Among 10 crystals that contain lithium, we look for a band gap of 3.312 eV within 0.100 eV, calculating one candidate after another with PBEsol in CP2K. Structures used here come from earlier relaxations with PBE.

We start from the mean atomic mass of each candidate, already available and shown below.

| candidate | structure | mean atomic mass (u) |
|---|---|---|
| Li2NbOsO6 | R3 | 39.3 |
| LiInO | P4/mmm | 45.9 |
| Li2NbPS6 | R3 | 33.0 |
| Li3Ni2SbO6 | C2/c | 29.7 |
| Li8TiO6 | R-3 | 13.3 |
| Li2GeSe3 | Cc | 53.9 |
| Li2TiMoO6 | R3 | 25.4 |
| SrCaLi8B4O12 | P2/m | 16.1 |
| Li2GeSeS2 | Cc | 38.3 |
| Sr2LiInSb2 | Pmn2_1 | 90.1 |

For crystals that contain lithium, earlier results link a higher mean atomic mass to a smaller band gap in most cases. Candidates are picked with this in mind.

The calculation for LiInO, the first candidate, yields a band gap of 0.000 eV. The result falls short of the target. We move to a lower mean atomic mass and take Li8TiO6 (13.3 u), which yields 3.339 eV. The result is close enough to 3.312 eV, and this crystal completes the search.